Which of 13 films with (001) faces that contain ruthenium has a surface energy of 2.165 J/m², within 0.080 J/m²? The surface energy is calculated for one candidate at a time with MACE-MPA-0 in MACE. The following table gives the mean nearest-neighbour distance of the candidates. The values come from earlier calculations.

<table>
<tr><th>candidate</th><th>crystal structure</th><th>film</th><th>mean nearest-neighbour distance (Å)</th></tr>
<tr><td>Al3Ru2(001)</td><td>I4/mmm</td><td>14.3 Å</td><td>2.5415</td></tr>
<tr><td>AlNiRu(001)</td><td>Cmcm</td><td>3.8 Å</td><td>2.4529</td></tr>
<tr><td>CoRuSi2(001)</td><td>P2_1</td><td>9.1 Å</td><td>2.3517</td></tr>
<tr><td>Ru2Si(001)</td><td>Pnma</td><td>7.4 Å</td><td>2.4412</td></tr>
<tr><td>RuSbS(001)</td><td>P2_1/c</td><td>11.5 Å</td><td>2.4001</td></tr>
<tr><td>NiRuSi2(001)</td><td>P2_1</td><td>13.7 Å</td><td>2.3668</td></tr>
<tr><td>PtRu2(001)</td><td>Immm</td><td>12.4 Å</td><td>2.6638</td></tr>
<tr><td>CoRu(001)</td><td>P2/m</td><td>19.1 Å</td><td>2.5243</td></tr>
<tr><td>IrRu(001)</td><td>Pmmn</td><td>19.0 Å</td><td>2.6527</td></tr>
<tr><td>NiIrRu2Ge2(001)</td><td>P-4m2</td><td>18.7 Å</td><td>2.4939</td></tr>
<tr><td>NiPd2RuGe2(001)</td><td>P-4m2</td><td>12.8 Å</td><td>2.5017</td></tr>
<tr><td>SrRuO3(001)</td><td>Pnma</td><td>8.3 Å</td><td>2.0587</td></tr>
<tr><td>NiRuMo(001)</td><td>C2/m</td><td>18.0 Å</td><td>2.5621</td></tr>
</table>

Earlier work on films with (001) faces that contain ruthenium shows a common tendency. Those with the larger mean nearest-neighbour distance mostly also have the higher surface energy. The next candidate is chosen with this in mind.

Starting with NiRuSi2(001), we obtain 1.601 J/m². The result falls short of the target. We therefore turn to NiIrRu2Ge2(001), whose mean nearest-neighbour distance of 2.4939 Å is larger. Its value is 1.565 J/m². For NiIrRu2Ge2(001), the value moved the wrong way. So the mean nearest-neighbour distance does not decide the matter alone. The search proceeds. The next candidate, NiRuMo(001), has a larger mean nearest-neighbour distance of 2.5621 Å, since the last result was too low. It gives 2.922 J/m². A straight line through the last two results puts the target at a mean nearest-neighbour distance of about 2.5241 Å. Among the remaining candidates, CoRu(001) comes nearest with 2.5243 Å, and it gives 2.136 J/m². The result falls within the tolerance around the target. This crystal is therefore the one looked for, found after four runs.